Using HSE06@PBE in GPAW 26.7.0, the band gap is calculated for one candidate after another, in order to find which of 11 crystals that contain molybdenum reaches 1.052 eV within 0.020 eV. Prior to the calculations, each crystal structure had been relaxed with rev-vdW-DF2.

The table below lists the mean atomic mass of each candidate, which is already known.

| candidate | mean atomic mass (u) |
|---|---|
| WMoCl4O4 (Pm) | 49 |
| W3MoS8 (Pmm2) | 75 |
| W2Mo2Te7Se (Pm) | 128 |
| Mo2SeS3 (P3m1) | 61 |
| MoTeSe (Cm) | 101 |
| WMoTe3S (Pm) | 116 |
| W3MoSe4S4 (Pmm2) | 91 |
| WMo3Te2S6 (Pm) | 77 |
| WMo3Te3Se5 (P3m1) | 104 |
| WMoTe3Se (C2/m) | 124 |
| W2Mo2Te7Se (P3m1) | 128 |

Among crystals that contain molybdenum, the band gap has in earlier results mostly fallen as the mean atomic mass rises, and the search is guided accordingly.

Starting with WMo3Te2S6, the calculated band gap is 1.244 eV.

The value is too high. Taking W3MoSe4S4 next, whose mean atomic mass is 91 u and thus higher, gives 1.230 eV.

Since the value is too high, a candidate with a higher mean atomic mass is chosen, namely MoTeSe (101 u). The calculation gives 1.039 eV.

As this agrees with the target value of 1.052 eV within the tolerance, this crystal is the one sought.